This section asks which of 11 films that contain tellurium reaches an ionisation energy of 4.53 eV, to within 0.02 eV. Candidates are calculated one by one with PBE in VASP. Structural relaxation preceded these calculations and was done with LDA.

For each candidate, the band gap is available from earlier calculations. The table that follows gives these values.

| candidate | crystal structure | film | band gap (eV) |
|---|---|---|---|
| InTlTe2(101) | I4/mcm | 10.7 Å | 0.504 |
| MgSnTeS(11-20) | R3m | 10.1 Å | 0.600 |
| Ge5Te4S(010) | Cm | 6.1 Å | 0.406 |
| Cs2TeCl6(111) | Fm-3m | 17.4 Å | 2.478 |
| PbTe(110) | rock salt | 4.5 Å | 1.033 |
| Pb2TeSe(11-20) | R-3m | 4.4 Å | 1.267 |
| InCuTe2(110) | I-42d | 8.7 Å | 0.828 |
| ZnHg4Te5(100) | Imm2 | 9.0 Å | 0.855 |
| Ge2SnTe2Se(11-20) | P3m1 | 8.3 Å | 0.567 |
| Pb3TeSeS(11-20) | P3m1 | 8.6 Å | 1.034 |
| SnPb2TeSe2(110) | I4/mmm | 9.2 Å | 0.257 |

The choice of candidates rests on earlier results for films that contain tellurium. In these, the ionisation energy is mostly higher where the band gap is larger.

Pb3TeSeS(11-20) is calculated first. The result is 4.62 eV. Since the result is too high, ZnHg4Te5(100) is chosen next for its smaller band gap of 0.855 eV. It yields 4.83 eV. The result for ZnHg4Te5(100) moved away from the target, against the rule of thumb. The band gap is therefore not all that counts. Since the result lies above the target, a crystal with a smaller band gap is taken next: InTlTe2(101), at 0.504 eV, which gives 4.52 eV. This value is within the tolerance. The search thus ends after three runs with this crystal.